### Adjusting biaxial strain in the (100) plane to reach a target strain normal to the plane for Zr2TaMoC4 (C2/m)

The aim is to find the biaxial strain in the (100) plane at which the strain normal to the plane of Zr2TaMoC4 (C2/m) reaches −0.838 %, within 0.200 %. This is determined with PBE calculations in VASP 6.6.1. Runs are available at -3, -1.5, +1.5 and +3 % and at no intermediate or further settings.

The first run, at +3 %, gives −1.933 %. So far the result is too low. From physics, a crystal that is stretched in a plane usually gets thinner across it. Accordingly, +1.5 % was run next, and it gave −0.966 %. This is sufficiently close to the target of −0.838 %, so the search ends after two runs.